Among 9 crystals of three elements, the one with a net spin moment per atom of 1.004 μB is to be found, to within 0.040 μB. The candidates are calculated one at a time in GPAW with revPBE. Before these calculations, the crystal structures had been relaxed with PBEsol. Before the search is started, the known values of density of states near the Fermi level for the candidates are listed, taken from earlier calculations.

| candidate | structure | DOS within 0.2 eV of the Fermi level (states/eV per atom) |
|---|---|---|
| MnMo3P4 | P-6m2 | 0.5 |
| AlCoO3 | cubic perovskite | 0.7 |
| LaScFe4 | F-43m | 1.1 |
| Fe3Co2Ni | Cmmm | 0.9 |
| Ta2CrC3 | Immm | 0.3 |
| CrCdTe2 | R3m | 0.5 |
| CoCuAu2 | C2/m | 0.9 |
| GaCoO3 | cubic perovskite | 0.7 |
| VInO3 | R3c | 0.6 |

From earlier results it is known that, for crystals of three elements, the net spin moment per atom is mostly larger when the density of states near the Fermi level is higher. This rule, which is limited to crystals of three elements, is followed here.

The first candidate is Fe3Co2Ni, for which a net spin moment per atom of 2.022 μB is obtained. The result lies above the target. For this reason CrCdTe2 is taken next, as its density of states near the Fermi level is lower (0.5 states/eV per atom). A value of 1.000 μB is obtained. The target, 1.004 μB, is met within the tolerance, so the search ends with this crystal after two runs.